Find the biaxial strain in the (100) plane for which the minimum direct gap of GaCuAsCl (I2_12_12_1) is 0.38 eV, to within 0.01 eV. The minimum direct gap comes from PBE+D2 calculations in Quantum ESPRESSO. All structures were first relaxed with PBE. The calculations here then started from them. The available settings are -2.4, -1.6, -0.8 and 0 %. There are no runs at any other setting.

We start at −0.8 %. That gives 0.35 eV. Too low, and one run alone gives no direction. At 0 % the result is 0.32 eV. Draw a straight line through the last two points: it hits the target near −1.60 %. We take −1.6 %, the closest setting, and get 0.38 eV. That is close enough to 0.38 eV, within the tolerance, so the search ends after three runs.